Goal: an effective electron mass of 0.35 mₑ, within 0.06 mₑ, among 10 crystals that contain tungsten. Method r2SCAN, program GPAW, one crystal per run. Known values of band gap from previous calculations, per candidate:

| candidate | structure | band gap (eV) |
|---|---|---|
| Mg2CdWSe6 | Imm2 | 0.431 |
| HfWO5 | Pmm2 | 0.436 |
| MgWN2 | P6_3/mmc | 1.168 |
| NaScW2O8 | I-4 | 3.665 |
| HfWSi2O8 | Imm2 | 0.625 |
| WO3 | Cmcm | 1.717 |
| MgWPb2O6 | Fm-3m | 2.800 |
| WSnO5 | Pmn2_1 | 1.162 |
| NiWPb2O6 | I4/m | 2.254 |
| ZnWPb2O6 | Fm-3m | 3.004 |

Earlier results for crystals that contain tungsten show that a larger band gap mostly goes with a larger effective electron mass. This guides the choice of candidates here.

First candidate: NaScW2O8. Effective electron mass: 2.18 mₑ.

Too high, so the search moves to a smaller band gap. Mg2CdWSe6, with 0.431 eV, gives 0.33 mₑ.

This crystal fits. No further candidates checked.